Which of 12 crystals that contain gallium has a band gap of 1.0 eV, within 0.1 eV? Candidates are calculated one after another with G0W0@PBEsol in VASP. The crystal structures had been relaxed with PBE before these calculations.

Each candidate's mean atomic mass, known beforehand, is given in the following table.

| candidate | mean atomic mass (u) |
|---|---|
| GaInP2 (P-4m2) | 61.6 |
| AlGaAsP (R3m) | 50.7 |
| Ga2AsP (P-4m2) | 61.3 |
| AlGa3P4 (Pmm2) | 45.0 |
| Ga3As2P (Imm2) | 65.0 |
| Ga3AlN4 (P-43m) | 36.5 |
| AlGa2In3N6 (P31m) | 49.6 |
| Al2GaSb2As (Pm) | 73.7 |
| GaP (zinc blende) | 50.3 |
| Ga4As3P (P-43m) | 66.8 |
| GaInN2 (P3m1) | 53.1 |
| GaIn3O6 (R3) | 51.0 |

Among crystals that contain gallium, a higher mean atomic mass has mostly gone with a smaller band gap in earlier results, and the search uses this to choose. The search opens with AlGa3P4, whose band gap comes out as 2.1 eV. Too high a value calls for a higher mean atomic mass. The candidate Ga2AsP, with 61.3 u, is calculated next and gives 1.5 eV. Since the result exceeds the target, Ga4As3P follows, its mean atomic mass being higher at 66.8 u. The result is 1.2 eV. The last two points, taken on a straight line, suggest a mean atomic mass of about 70.5 u. The best remaining match is Al2GaSb2As, with 73.7 u, and its result is 1.0 eV. The search ends here, since this crystal meets the target of 1.0 eV.